## Locating a required longitudinal speed of sound among crystals of space group Imma

Calculations with MACE-MPA-0 in MACE 0.3.16 are used to find which of 11 crystals of space group Imma has a longitudinal speed of sound of 4.468 km/s to within 0.100 km/s, treating one candidate at a time.

For each candidate, the mean nearest-neighbour distance has already been calculated. The values are as follows.

| candidate | mean nearest-neighbour distance (Å) |
|---|---|
| TiVMn | 2.55 |
| Ta2ZnCdO7 | 2.04 |
| La2ZrHfO7 | 2.17 |
| AlInO3 | 1.96 |
| Sr3SiO | 2.67 |
| ScCoPd | 2.63 |
| FeCoB2 | 1.95 |
| TiAlCu | 2.61 |
| SnSO | 2.29 |
| AlCoGe | 2.42 |
| ScPdIr | 2.76 |

The choice of the next candidate is guided by earlier results for crystals of space group Imma, in which a larger mean nearest-neighbour distance is mostly accompanied by a lower longitudinal speed of sound.

1. For TiAlCu, the first candidate, the result is 6.428 km/s.
2. As the value is too high, a candidate with a larger mean nearest-neighbour distance is selected, namely ScPdIr, with 2.76 Å. Its result is 4.478 km/s.

The result matches the target of 4.468 km/s within the tolerance, so this crystal is the one sought, found after two runs.